# Search over biaxial strain in the (0001) plane for a chosen density of MoN (P6_3mc)

The question is at which biaxial strain in the (0001) plane the density of MoN (P6_3mc) reaches 9.32 g/cm³, within 0.02 g/cm³. This is answered by calculations with PET-MAD-S 1.6 in UPET. The available settings are limited to -3, -2, -1 and 0 %.

A first calculation was made at 0 %, giving 9.07 g/cm³.

The value so far is too low. Since stretching a crystal usually lowers its density, the next run uses -1 %, which gives 9.19 g/cm³.

A straight line through the last two runs reaches the target at about -2.1 %. The nearest available setting is -2 %, which gives 9.31 g/cm³.

The target of 9.32 g/cm³ is thus met within tolerance, and the search stops here.